This section finds the pressure that gives ZnAu (CsCl type) a Fermi velocity of 15.360 ×10⁵ m/s, within 0.010 ×10⁵ m/s. All runs used PBEsol as implemented in VASP 6.6.1. Only 0, 5, 10 and 15 GPa are available as settings for the runs.

At 0 GPa, the result is 15.225 ×10⁵ m/s.
Since the first run used an extreme setting and came out too low, the search could only continue in one direction. 5 GPa was next and gave 15.303 ×10⁵ m/s.
From a straight line through the last two results, the target lies at about 8.7 GPa. At 10 GPa, the closest setting, the value is 15.361 ×10⁵ m/s.
The target was 15.360 ×10⁵ m/s, and this result is within the tolerance. The search ended after three runs.